Using the unnamed code with PBE, the workflow calculates the formation energy of 10 crystals of space group Pmm2 one by one until it finds a value of -2.755 eV/atom, within 0.100 eV/atom. The following table lists the known mean atomic mass of each candidate.

\begin{tabular}{lr}
\hline
candidate & mean atomic mass (u) \\
\hline
ZrTiSn2O6 & 47.25 \\
Zr3SiO8 & 35.81 \\
AlGaSbN & 58.12 \\
HfTa3Cr2N6 & 75.78 \\
Zr2Pb2I3N3 & 101.96 \\
Zr2HfGeO8 & 46.80 \\
NiCuAg4Sb2 & 99.65 \\
TaWCN & 97.70 \\
MnFeCo2Ni4 & 57.93 \\
LiZrNbCu & 63.65 \\
\hline
\end{tabular}

For crystals of space group Pmm2, a higher mean atomic mass has mostly been found together with a higher formation energy in earlier results. The search uses this to decide which candidate to calculate next.

The search starts with MnFeCo2Ni4, and the calculation gives -0.051 eV/atom.

Since the result lies above the target, a crystal with a lower mean atomic mass is taken next: Zr3SiO8, at 35.81 u, which gives -2.998 eV/atom.

This is too low, so the next candidate should have a higher mean atomic mass. The choice is Zr2HfGeO8, whose mean atomic mass is 46.80 u, and it gives -2.806 eV/atom.

Since the result lies within the tolerance around the target of -2.755 eV/atom, this crystal is the one sought, and the search is complete.